We sought the pressure at which the lattice parameter a of TiTaVGe3 (Imm2) reached 3.542 Å to within 0.007 Å, using MACE-MPA-0 calculations in MACE. The search was limited to the settings for which runs were possible, namely 0, 5, 10 and 15 GPa.

The first run, at 5 GPa, gave 3.556 Å. 10 GPa came next and gave 3.523 Å. It was chosen because the value had been too high and pressure usually shortens the lattice parameters. The target of 3.542 Å fell between the results of two adjacent settings, 5 GPa and 10 GPa. Neither was within the tolerance, so the search found no setting. The closest result, 3.556 Å, came from 5 GPa. A linear estimate placed the target near 7.1 GPa.